Target: a strain normal to the plane of 1.02 % for Cu3Ag3Sn2 (Pmm2), to within 0.20 %. Variable: biaxial strain in the (100) plane. Calculations: LDA, the unnamed code. Calculations are available only at -1.5, -0.75, +0.75 and +1.5 %.

The first run, at +1.5 %, gives -1.96 %. It is known that a crystal that is stretched in a plane usually gets thinner across it. As the value so far is too low, the search continued with -0.75 %. The result was 0.91 %. This meets the target within the tolerance. No further runs were made.